Which of the crystals that contain mercury has the wanted band gap

Which of 10 crystals that contain mercury has a band gap of 3.080 eV, within 0.060 eV? The band gap is calculated with G0W0@PBE in ABINIT, one candidate at a time. Before these calculations, the structures had been relaxed with another method, PBE+D3(BJ).

Each candidate's mean atomic mass is known from the start and appears in the following table.

| candidate | mean atomic mass (u) |
|---|---|
| ZnHg2Se3 (C2) | 117 |
| Hg3SeS2 (C2) | 124 |
| TiHgCl2O2 (Pmm2) | 59 |
| HgIBr (P-4m2) | 136 |
| MgHgCl4 (P-4m2) | 61 |
| HgICl (P-4m2) | 121 |
| HgS (P3_221) | 116 |
| CdHgBr4 (P-4m2) | 105 |
| HgO (P3_221) | 108 |
| CdHgI2Br2 (P-4m2) | 121 |

Earlier data on crystals that contain mercury show a tendency that helps here. Those with a higher mean atomic mass mostly have a smaller band gap, and the next candidate is chosen accordingly.

We begin with HgICl. Its band gap comes out as 1.507 eV. Because this is too low, we try MgHgCl4, which has a lower mean atomic mass (61 u), and obtain 4.283 eV. That is too high, so the next candidate has a higher mean atomic mass: CdHgBr4, with 105 u. It gives 3.074 eV. At 3.074 eV, the value for CdHgBr4 is close enough to 3.080 eV, so the search is complete after three runs.